We want to find the share of Se replaced by S at which Ga2CuPSe2 (I-4m2) has a transverse speed of sound of 2.730 km/s, give or take 0.020 km/s. To get there, we run r2SCAN in the unnamed plane-wave code. The runs are limited to 0, 25, 50, 75 and 100 %, with nothing in between.

Starting at 100 %, we get 3.188 km/s. Too high on the first try, and that was at the end of the range, so there is nothing further in that direction. We go to 50 %, which comes out at 2.944 km/s. A straight line through the last two runs hits the target at about 6 %. The nearest setting we can use is 0 %, which gives 2.740 km/s. This is close enough to 2.730 km/s, within the tolerance, so the search is done after three runs.